Which share of Nb replaced by Zr puts the density of BaNb2PbO6 (P4/mmm) at 7.33 g/cm³, allowing 0.03 g/cm³ either way? Runs with PBEsol in Quantum ESPRESSO provide the answer. The calculations could be run only at 0, 25, 50, 75 and 100 %.

We start at 50 %. The result is 7.47 g/cm³. The result lies above the target. A second run, at 100 %, is needed to find the direction. It yields 7.17 g/cm³. A linear estimate from the last two runs puts the target near 73 %. We run at 75 %, the nearest setting. The result is 7.31 g/cm³. That is within the tolerance, so the search ends here.